Selecting one of the crystals that contain hafnium by its effective hole mass

With r2SCAN in VASP, 14 crystals that contain hafnium are calculated one at a time until an effective hole mass within 0.05 mₑ of 1.31 mₑ is found. Earlier calculations give the following values of band gap for the candidates.

```json
[
  {"candidate": "Zr2HfPb3O9 (P3m1)", "band gap (eV)": 3.529},
  {"candidate": "KHf2BiO6 (Amm2)", "band gap (eV)": 4.076},
  {"candidate": "HfSi2GeO8 (C2/m)", "band gap (eV)": 4.115},
  {"candidate": "Mg2ZrHfTi2O10 (Cm)", "band gap (eV)": 3.482},
  {"candidate": "KYHf2O6 (P4/mmm)", "band gap (eV)": 3.653},
  {"candidate": "HfSiO4 (I4_1md)", "band gap (eV)": 3.960},
  {"candidate": "SrCaHf2O6 (Amm2)", "band gap (eV)": 4.356},
  {"candidate": "HfGe2N4 (spinel)", "band gap (eV)": 2.798},
  {"candidate": "Zr3HfSe8 (P-4m2)", "band gap (eV)": 0.715},
  {"candidate": "Hf4NiPt3Ge4 (R3m)", "band gap (eV)": 0.889},
  {"candidate": "Zr2HfO6 (P-3m1)", "band gap (eV)": 3.949},
  {"candidate": "Hf2SeN2 (P-3m1)", "band gap (eV)": 0.925},
  {"candidate": "HfSn3O8 (P-42m)", "band gap (eV)": 2.462},
  {"candidate": "HfGeO4 (Cmmm)", "band gap (eV)": 2.235}
]
```

Earlier results for crystals that contain hafnium show that those with a larger band gap mostly have a larger effective hole mass. This guides the choice of candidates.

The search starts with Hf2SeN2, which gives 0.41 mₑ. Below target. Next: HfSn3O8, larger band gap (2.462 eV). Result: 1.31 mₑ. The result matches the target of 1.31 mₑ, so this crystal is the one looked for, found after two runs.